## A wanted density and where to find it among crystals of two elements

Our task is to find, among 12 crystals of two elements, a crystal with a density of 16.113 g/cm³, within 0.500 g/cm³. Each candidate is calculated in turn with PET-OMAD-S, using UPET. As a guide, the following table gives the known mean atomic mass of each candidate.

\begin{tabular}{lrr}
\hline
candidate & structure & mean atomic mass (u) \\
\hline
CuRu & WC type & 82 \\
TaAl & WC type & 104 \\
Sr5Mg & R32 & 77 \\
RbI & rock salt & 106 \\
Nb7V & P2/m & 88 \\
Si5Sn3 & R3m & 62 \\
TiAl & P4/nmm & 37 \\
Ag3Sb & Pmm2 & 111 \\
GaIr & CsCl type & 131 \\
CaPt5 & P6/mmm & 169 \\
CdTe & zinc blende & 120 \\
Bi4Te3 & R-3m & 174 \\
\hline
\end{tabular}

Earlier results for crystals of two elements show that those with a higher mean atomic mass mostly have a higher density, and this guides our choice among the candidates.

Beginning with TaAl, we find a density of 10.313 g/cm³.

As the last result is too low, we pick CaPt5, whose mean atomic mass of 169 u is higher, and find 15.794 g/cm³.

This crystal thus meets the target of 16.113 g/cm³ within the tolerance, and the search is complete after two runs.